I tried to determine the biaxial strain in its plane at which PtS2 (single layer) reaches a film height of 2.461 Å, allowing a deviation of 0.009 Å. All runs were done with PBE in GPAW. Runs were possible only at 0, +1.2, +2.4 and +4.8 %, so I had to choose from these values.

I began with a run at +2.4 %, which gave 2.370 Å.

Since the result was too low and a single run did not show the direction, I ran a second calculation at +1.2 %, which gave 2.416 Å.

Using the last two runs for a linear estimate, I expected the target at roughly 0.0 %. At 0 %, the closest setting I had, the result was 2.464 Å.

That is close enough to the target of 2.461 Å, and the search ended after three runs.